## Finding the shear strain between [100] and [001] at which ZrCo2Si2 (I4/mmm) reaches a wanted mean nearest-neighbour distance

Using CP2K 2026.2 with PBE, we search for the shear strain between [100] and [001] at which the mean nearest-neighbour distance of ZrCo2Si2 (I4/mmm) equals 2.3628 Å, allowing 0.0006 Å. Runs can be performed at 0, +0.75, +1.5 and +2.25 %, but not at any intermediate setting.

The first calculation, at 0 %, yields 2.3760 Å. The first run used an end setting of the range and gave a value that is too high, so only settings on one side remain. We therefore continue with +0.75 %, which gives 2.3717 Å. A straight line through the last two runs reaches the target at about +2.30 %. The nearest available setting, +2.25 %, gives 2.3632 Å. This matches the target of 2.3628 Å within the tolerance, so the search ends.